The question here is at which biaxial strain in its plane the band gap of Mo2Se3S (single layer) reaches 1.540 eV, within 0.010 eV. We answer it with PBE calculations in FLEUR. Structure relaxation was done in an earlier step, using PBEsol. The set of settings that can be run is fixed to 0, +0.75, +1.5 and +2.25 %.

Our first setting is 0 %, which gives 1.600 eV.

With the first run at the end of the range already too high, every remaining candidate lies on one side. The workflow picks +0.75 % and obtains 1.538 eV.

This meets the target within the tolerance. The search took two runs in total.